## Finding the biaxial strain in the (001) plane that gives CdS (rock salt) the wanted volume per atom

The question here is what biaxial strain in the (001) plane brings the volume per atom of CdS (rock salt) to 21.60 Å³, to within 0.05 Å³. Calculations with MACE-MPA-0 in MACE answer it. The settings we could run are 0, +1.5, +3 and +4.5 %. Nothing in between was computed.

Starting at 0 % gives 20.87 Å³.

The value so far is too low. Since stretching a crystal usually gives it more volume, the next run goes to +1.5 %, which gives 21.22 Å³.

The last two runs, joined by a straight line, hit the target at roughly +3.1 %. +3 % is the nearest setting I can use, and it gives 21.58 Å³.

Good enough. The search ends here, after three runs in total.

A summary of each run follows, listed in the order it was done.

```
strain (%)  volume per atom (Å³)
0                          20.87
1.5                        21.22
3                          21.58
```